# Searching crystals that contain thallium for a target density

The runs below search 8 crystals that contain thallium for one with a density of 6.941 g/cm³, within 0.200 g/cm³. Candidates are taken in turn, and each is calculated with r2SCAN in GPAW.

Before any calculation of the target property, the mean atomic mass of every candidate was already available, as listed below.

| candidate | structure | mean atomic mass (u) |
|---|---|---|
| Tl2SnAs2S6 | P-3 | 79 |
| TlSe | rock salt | 142 |
| CsTlCl3 | cubic perovskite | 89 |
| Li3TlTe3 | Pm-3m | 87 |
| TlBS3 | P2_1/c | 62 |
| LaTl3 | Cu3Au type | 188 |
| TlBiTe2 | R-3m | 167 |
| ScTlGe | half-Heusler | 107 |

Earlier results for crystals that contain thallium show that those with a higher mean atomic mass mostly have a higher density, and this guided the choice of candidates.

The search begins with Tl2SnAs2S6, and the calculation gives 5.077 g/cm³. To bring the value up, the search turns to ScTlGe, which has a higher mean atomic mass of 107 u. Its result is 7.058 g/cm³. With this the search ended, since this crystal meets the target of 6.941 g/cm³, after two runs in total.